Which strain along [0001] under uniaxial stress gives HfSiC2 (P3m1) a minimum direct gap of 1.58 eV? A deviation of up to 0.02 eV is accepted. The minimum direct gap is calculated with AM05 in VASP 6.6.1. The available settings are -2, -1, 0, +1 and +2 %. No others can be computed.

A first calculation at 0 % gives 1.35 eV. The value is too low. One run cannot tell the direction. We try −2 % next and get 1.59 eV. The target is 1.58 eV, and this result lies within the tolerance. We stop here.